Which biaxial strain in the (11-20) plane gives the band gap we want for ZnS (P6_3mc)

The question for this entry: at which biaxial strain in the (11-20) plane does the band gap of ZnS (P6_3mc) reach 2.31 eV, within 0.01 eV? We answer it with TM calculations in VASP 6.6.1. Before these calculations, all structures had been relaxed with r2SCAN. Calculations can be done at -0.8, 0, +0.8 and +1.6 %, and at no other setting.

The first run, at 0 %, gives 2.28 eV. We are below the target and do not yet know which way to move. So the next run is at +0.8 %, which gives 2.19 eV.

Wrong direction. So we turn around and try −0.8 %, which gives 2.31 eV. This is within the tolerance, and the search is complete after three runs.